Search among crystals that contain molybdenum for a given formation energy

Target: a formation energy of -0.65 eV/atom, within 0.08 eV/atom. Candidates: 15 crystals that contain molybdenum. Method: PW91 in SIESTA 5.4.2, one candidate at a time. The table lists the mean nearest-neighbour distance of each candidate from earlier calculations.

| candidate | mean nearest-neighbour distance (Å) |
|---|---|
| Ni3Mo (Pmmn) | 2.52 |
| WMo (CsCl type) | 2.75 |
| VCo2MoP4 (P-6m2) | 2.31 |
| IrW2MoO8 (Cmm2) | 1.98 |
| HfMoCN (P3m1) | 2.21 |
| MoSiC2 (P3m1) | 1.95 |
| WMoO6 (P2_1) | 1.80 |
| HfTaNb2MoC5 (Imm2) | 2.23 |
| PdMoGe (P4/nmm) | 2.62 |
| WMoO6 (Fm-3m) | 1.91 |
| WMo2 (Fmmm) | 2.75 |
| ZrMoN2 (R-3m) | 2.23 |
| NbMoN2 (P-6m2) | 2.19 |
| Sr2TiMoS6 (I4/m) | 2.54 |
| Hf4Mo2CN5 (P-3m1) | 2.21 |

Earlier results for crystals that contain molybdenum show that those with a larger mean nearest-neighbour distance mostly have a higher formation energy. This guides the choice.

Candidate 1 is ZrMoN2, with a result of -1.21 eV/atom. This falls short. The next candidate, Ni3Mo, has a larger mean nearest-neighbour distance of 2.52 Å. Its result is -0.11 eV/atom. A linear estimate from the last two results gives a mean nearest-neighbour distance of about 2.38 Å. The closest remaining candidate is VCo2MoP4, at 2.31 Å. The result is -0.63 eV/atom. The search is complete. This is the crystal it was looking for.